The task is to find which of 12 single layers that contain oxygen has an electron affinity of 3.4 eV, within 0.2 eV. The electron affinity is calculated for one candidate at a time, with PBE+D3(BJ) in GPAW.

The table shows the band gap for each candidate. These values were obtained in earlier calculations.

```json
[
  {"candidate": "K2Pb3C3O9F2", "band gap (eV)": 3.23},
  {"candidate": "BiIO", "band gap (eV)": 1.59},
  {"candidate": "MgZnH4O4", "band gap (eV)": 2.50},
  {"candidate": "CuH2SO5", "band gap (eV)": 0.61},
  {"candidate": "Si2CO2", "band gap (eV)": 2.68},
  {"candidate": "AlClO", "band gap (eV)": 5.89},
  {"candidate": "MnC2O6", "band gap (eV)": 1.76},
  {"candidate": "AsPO4", "band gap (eV)": 4.37},
  {"candidate": "AlHO2", "band gap (eV)": 4.27},
  {"candidate": "Hg2SiO4", "band gap (eV)": 2.79},
  {"candidate": "ZrHfO4", "band gap (eV)": 4.46},
  {"candidate": "Hg6Si2O7", "band gap (eV)": 2.25}
]
```

Within single layers that contain oxygen, the electron affinity is mostly smaller where the band gap is larger. This rule from earlier results directs the search. The first candidate is AlHO2. Its electron affinity comes out as 1.4 eV. This result is too low. A crystal with a smaller band gap is therefore next. This is MgZnH4O4, with a band gap of 2.50 eV. It gives 1.4 eV. The result is too low. So the search turns to a smaller band gap. The choice is CuH2SO5, at 0.61 eV. Its result is 6.2 eV. By a straight line through the last two points, the target lies near a band gap of 1.71 eV. Of the candidates left, MnC2O6 is closest, with 1.76 eV. It yields 6.6 eV. Contrary to the rule of thumb, MnC2O6 moved the result away from the target. Other factors besides the band gap play a part. The search goes on from here. Since the result is too high, Hg6Si2O7 is chosen for its larger band gap (2.25 eV). It gives 3.4 eV. The target of 3.4 eV is reached within the tolerance. This crystal is the answer, found after five runs.